**Matching a required minimum direct gap within a set of crystals of space group I-42d**

The aim is to find, among 8 crystals of space group I-42d, one with a minimum direct gap of 1.034 eV to within 0.060 eV. I compute the minimum direct gap for one candidate at a time using LDA in GPAW with local orbitals. For the crystal structures, I relied on a prior relaxation performed with r2SCAN.

Below, the candidates are listed with their mean atomic mass, which is already known.

| candidate | mean atomic mass (u) |
|---|---|
| GaAlN2 | 31 |
| BeSnAs2 | 69 |
| CdSiP2 | 51 |
| Mg2SeS | 40 |
| BeSnP2 | 47 |
| GaAlP2 | 40 |
| MgGeP2 | 40 |
| GaAlAs2 | 62 |

Since earlier results for crystals of space group I-42d mostly pair a higher mean atomic mass with a smaller minimum direct gap, I use the mean atomic mass to pick which candidate to try. MgGeP2 is calculated first and gives 1.408 eV. The value lies above the target, so I select BeSnP2, with a higher mean atomic mass of 47 u. I find 1.039 eV. This crystal is the one sought, as its value is close enough to 1.034 eV to meet the tolerance.